The question is at which biaxial strain in the (010) plane the in-plane stress of B2AsN (C2/m) reaches -4.087 GPa, within 0.600 GPa. Calculations with PBEsol in VASP 6.6.1 answer it. Only the settings -3, -1.5, +1.5 and +3 % are available for runs.

A first run at -3 % gives -7.260 GPa. Status: the value is too low. Known relation: more stretching needs more tensile stress. Next setting: -1.5 %. Result: -3.758 GPa. The tolerance is met. The search concludes with two runs in total.